Question: which pressure gives ScAg (CsCl type) a volume per atom of 19.13 Å³, to within 0.10 Å³? Runs with the unnamed plane-wave code at the PBEsol level settle it. Runs are available only at 0, 2.5, 5, 7.5 and 10 GPa.

First result: 19.34 Å³, at 0 GPa. With the value too high and given that pressure lowers the volume per atom, the search continues at 5 GPa: 18.43 Å³.

The results at 0 GPa and 5 GPa enclose the target. At 2.5 GPa, between them, we get 18.86 Å³. The search ends without a match. The target, 19.13 Å³, lies between the results for the neighbouring settings 0 GPa and 2.5 GPa, yet both miss it by more than the tolerance. 0 GPa comes closest, at 19.34 Å³. Linear interpolation puts the target near 1.1 GPa.